Out of 12 crystals that contain hydrogen, we look for a crystal whose minimum direct gap comes to 3.475 eV, allowing 0.100 eV. Its minimum direct gap is computed candidate by candidate with LDA in GPAW. It should be kept in mind that the geometries come from a prior relaxation with r2SCAN. The mean atomic mass is already known for every candidate, and the table below lists it.

| candidate | structure | mean atomic mass (u) |
|---|---|---|
| SrAlSnH | P3m1 | 59 |
| GePbH2O4 | I-42d | 43 |
| BaGeH2O4 | I-42d | 34 |
| KCdHCO3 | P-6m2 | 30 |
| CsKSnH6O6 | R3 | 26 |
| SrAgHS | P4/nmm | 57 |
| GaInH6N2F6 | Cm | 21 |
| KMgBiH6 | P3m1 | 31 |
| NaAuH2S2 | Pm | 48 |
| CaGeH2O4 | I-42d | 22 |
| RbCdHCO3 | P-6m2 | 37 |
| PbHCl | P4/nmm | 81 |

Since earlier results for crystals that contain hydrogen show that a higher mean atomic mass mostly goes with a smaller minimum direct gap, the mean atomic mass of each candidate serves as a guide in choosing which one to try.

Taking NaAuH2S2 first, we obtain 1.049 eV. The result falls short of the target. We therefore choose GaInH6N2F6, with its lower mean atomic mass of 21 u, and the calculation gives 4.752 eV. Drawing a straight line through the two latest results, we expect the target near a mean atomic mass of 30 u. The closest remaining candidate is KCdHCO3 (30 u), which yields 1.125 eV. That result is too low, so a crystal with a lower mean atomic mass comes next: CaGeH2O4, whose mean atomic mass is 22 u. It gives 4.303 eV. A linear estimate from the last two results places the target at a mean atomic mass of roughly 24 u. Among those left, CsKSnH6O6, with 26 u, is nearest, and its result is 3.526 eV. Because this result meets the target of 3.475 eV within the tolerance, this crystal is the one the search was after.